Looking through crystals that contain niobium for a given Debye temperature

This entry searches 9 crystals that contain niobium for one with a Debye temperature of 325 K, allowing 10 K. I calculate candidates in turn with PET-MAD-S 1.6+D3(BJ), using UPET 0.3.1.

The volume per atom of each candidate is known from earlier calculations and is listed below.

| candidate | volume per atom (Å³) |
|---|---|
| NbAg3S4 (P-43m) | 27.2 |
| TaNbP2 (Imm2) | 15.6 |
| Li2NbAgS4 (P-42m) | 26.8 |
| TaNbN2 (Imm2) | 10.7 |
| Cs2NbW2SbO12 (C2/m) | 15.3 |
| TaNbSb2 (Imm2) | 21.0 |
| NbIrS (Pmn2_1) | 17.9 |
| TaNbP2 (C2) | 15.6 |
| NbInF8 (Amm2) | 12.3 |

The choice is guided by earlier results for crystals that contain niobium. In these, crystals with a larger volume per atom mostly have a lower Debye temperature.

1. The calculation for TaNbP2 (Imm2), the first candidate, gives 445 K.
2. Since the value is too high, a larger volume per atom is needed. NbIrS has 17.9 Å³ and gives 325 K.

That matches the target of 325 K, and the search stops after two runs.